### Searching crystals of space group R3 for a target band gap

Which of the 11 crystals of space group R3 reaches a band gap of 5.0 eV, within 0.2 eV, follows from calculations with PBE in CP2K 2026.2, run for one candidate at a time. The calculations use crystal structures relaxed beforehand with another method, r2SCAN.

Each candidate comes with a known mean atomic mass, given below.

| candidate | mean atomic mass (u) |
|---|---|
| MgCdSn2O6 | 47 |
| BaTiFe2O6 | 39 |
| Zr6CN3 | 60 |
| Ru4SiC3 | 59 |
| K6NbSbSe8 | 68 |
| YAl3O6 | 27 |
| LiTi2BiO6 | 41 |
| Cd3Se2S | 88 |
| Ag6AsPS6 | 68 |
| Mg2GeSnO6 | 34 |
| La2ScInO6 | 53 |

The search relies on a trend from earlier results for crystals of space group R3: where the mean atomic mass is higher, the band gap is mostly smaller. Starting with Mg2GeSnO6, the search obtains 3.3 eV. The result falls short of the target. The search moves to a lower mean atomic mass and takes YAl3O6 (27 u), which gives 5.1 eV. The search ends here, after two runs, with this crystal as the answer.